At which biaxial strain in the (001) plane does the minimum direct gap of ZrHfO4 (P-4m2) reach 4.33 eV, within 0.01 eV? Calculations with PBE in VASP 6.6.1 answer this. Runs are available only at -1.5, -1, -0.5 and 0 %.

A first calculation at -0.5 % yields 4.37 eV.

Since the value is too high and one run leaves the direction open, we test -1.5 % and get 4.44 eV.

A linear estimate from the last two runs puts the target at about +0.07 %, so we run the closest setting, 0 %, and get 4.34 eV.

That is within tolerance, so no further run is needed. The search took three runs.

The runs described above, in sequence:

| strain (%) | minimum direct gap (eV) |
|---|---|
| -0.5 | 4.37 |
| -1.5 | 4.44 |
| 0 | 4.34 |